This brief records a search among 8 crystals of space group P4/mmm for a linear thermal expansion coefficient at 300 K of 22.7 ×10⁻⁶/K (tolerance 0.5 ×10⁻⁶/K). Each candidate is calculated in turn with VASP at the PBEsol level.

Earlier calculations provide the shear modulus for every candidate, as given in the following table.

| candidate | shear modulus (GPa) |
|---|---|
| Ca2TeSe | 29 |
| CsRbBr2 | 6 |
| Sr2TeSe | 25 |
| Ba2TeSe | 20 |
| Ga2CoRu | 98 |
| BaSrCl4 | 13 |
| TaAl3 | 44 |
| Al2RhIr | 105 |

Among crystals of space group P4/mmm, a higher shear modulus has in earlier results mostly gone together with a smaller linear thermal expansion coefficient at 300 K. The search makes use of this tendency.

The first candidate is Sr2TeSe, with a linear thermal expansion coefficient at 300 K of 16.0 ×10⁻⁶/K.

The last value being too low, CsRbBr2 follows, with a lower shear modulus of 6 GPa. It returns 39.8 ×10⁻⁶/K.

The straight line through the two most recent results reaches the target near a shear modulus of 20 GPa. Ba2TeSe, with 20 GPa, is the closest candidate left. Its result is 15.6 ×10⁻⁶/K.

A linear estimate places the target at a shear modulus of about 16 GPa. The closest remaining choice, BaSrCl4 with 13 GPa, returns 22.7 ×10⁻⁶/K.

This crystal therefore meets the requirement, and the search concludes after four runs.